**Finding the share of C replaced by B that gives NbV2C3 (P-3m1) a chosen lattice parameter c**

I want to find the share of C replaced by B at which NbV2C3 (P-3m1) has a lattice parameter c of 7.5916 Å, within 0.0020 Å. For this I use RPBE in the unnamed plane-wave code. Keep in mind that the only settings I am able to compute are 0, 33.3, 66.7 and 100 %.

Starting at 100 %, I find 7.5986 Å. My first run used a setting at one end of the range, and the value came out too high. That leaves settings on one side only, so I try 33.3 % next, which gives 7.4890 Å. One result at 33.3 % and one at 100 % enclose the target. The run at 66.7 %, between the two, gives 7.5877 Å. I cannot reach 7.5916 Å with the settings available. The neighbours 66.7 % and 100 % bracket it without either being within the tolerance. My best choice is 66.7 %, with 7.5877 Å, and a straight line between the two results suggests about 79 %.

The table below lists all the runs I have just described, in the order in which I made them.

```
share replaced (%)   c (Å)
100                 7.5986
33.3                7.4890
66.7                7.5877
```